We look for the biaxial strain in the (0001) plane at which ZnSiN2 (R-3m) has a minimum direct gap of 3.45 eV, within 0.02 eV, using PBEsol calculations in SIESTA. Calculations are available only at the following settings: -3, -2, -1 and 0 %.

We start at 0 % and obtain 2.99 eV. The opening run took the outermost setting and fell short of the target. This leaves a single direction open. Moving to -2 % gives 3.29 eV. The last two runs, joined by a straight line, point to about -3.1 %. The run at -3 %, the nearest setting, gives 3.44 eV. The result is close enough to the target of 3.45 eV, and the search stops here.